A crystal with the wanted minimum direct gap among crystals of space group Cc that contain sulfur

I looked for a minimum direct gap of 1.239 eV, within 0.050 eV, among 10 crystals of space group Cc that contain sulfur. Each candidate was calculated in turn, using PBEsol in VASP 6.6.1.

For guidance I used the mean atomic mass, which is known for all of them:

```
candidate  mean atomic mass (u)
BaB2S4                    41.03
Cd4GeS6                   64.97
AlGaS3                    38.58
Au2GeS3                   93.79
LiAgCS3                   37.17
Sr2SeSO2                  53.04
Zn4SiS6                   43.81
Cd4SiS6                   60.92
AgHgAsS3                  79.93
Cd4SnS6                   69.16
```

Among crystals of space group Cc that contain sulfur, a higher mean atomic mass mostly goes with a smaller minimum direct gap. That guides the choice here.

The first run was for Cd4SiS6. It gave a minimum direct gap of 1.427 eV. The result was above the target. So I went to a higher mean atomic mass and chose Cd4GeS6 (64.97 u). That gave 1.306 eV. A straight line through the two latest results hits the target at a mean atomic mass of about 67.21 u. The best match left is Cd4SnS6, at 69.16 u, and it gave 1.068 eV. The search came up empty after three runs. For a target of 1.239 eV, the results and the search rule say the mean atomic mass should lie between 64.97 u and 69.16 u. No untried candidate does. Cd4GeS6 was the closest, at 1.306 eV.